**Selecting one of the point defects in crystals that contain aluminium by its substitution energy**

The task is to find, among 12 point defects in crystals that contain aluminium, one with a substitution energy of 5.364 eV ± 0.200 eV. Candidates are calculated one after another with PET-OMat-S in UPET. Earlier calculations give the distance to the site's neighbours for every candidate, as the following table shows.

| candidate | crystal structure | defect | mean distance to neighbours (Å) |
|---|---|---|---|
| AlP | Imm2 | Ge-doped, +0.8% biaxial strain in the (110) plane, cell of 32 atoms | 2.441 |
| GaAl3As4 | R3m | Pb-doped, cell of 32 atoms | 2.735 |
| AlIn2As3 | Imm2 | Ge-doped, cell of 30 atoms | 2.520 |
| LuAl3O6 | R3 | Hg-doped, cell of 40 atoms | 2.371 |
| AlCl3 | – | Si-doped, sheet, cell of 32 atoms | 2.356 |
| BaHfAl4 | F-43m | Ti-doped, cell of 24 atoms | 3.343 |
| Al5GaAs6 | Pmm2 | Ge-doped, cell of 48 atoms | 2.440 |
| ScAl2InN4 | I-4 | Sn-doped, cell of 32 atoms | 2.120 |
| AlIn2Sb3 | P3m1 | Cd-doped, cell of 24 atoms | 2.847 |
| Al4CuRu | I422 | Si-doped, cell of 24 atoms | 2.964 |
| InAlSb2 | R3m | Hg-doped, cell of 28 atoms | 2.807 |
| ScAlMgO4 | R3m | Sn-doped, +0.5% biaxial strain in the (0001) plane, cell of 28 atoms | 2.058 |

The choice of candidates is guided by a trend seen in earlier results for point defects in crystals that contain aluminium: where the distance to the site's neighbours is larger, the substitution energy is mostly lower. Si-doped Al4CuRu is calculated first, and its substitution energy is 0.304 eV. The result lies below the target, which points to a smaller distance to the site's neighbours. The next candidate is Sn-doped ScAl2InN4, with 2.120 Å, and it gives 0.401 eV. Because the last result falls short of the target, Sn-doped ScAlMgO4 is taken next for its smaller distance to the site's neighbours of 2.058 Å. Its result is 5.399 eV. With this the search is complete. This crystal meets the target of 5.364 eV within the tolerance.